The aim was to find the pressure at which the band gap of ZnO (zinc blende) reached 3.22 eV, within 0.01 eV. This was done with PBE0@PBE calculations in GPAW. The crystal structures had been relaxed with PBEsol before these calculations were made. Only the settings 0, 1.5, 3 and 6 GPa were available for the runs.

At 6 GPa, the first run gave 3.27 eV. Since the first run was at the limit of the range and gave too high a value, every remaining candidate lay on one side of it. The following run used 3 GPa and returned 3.23 eV. The search was therefore finished, having reached 3.22 eV within the tolerance.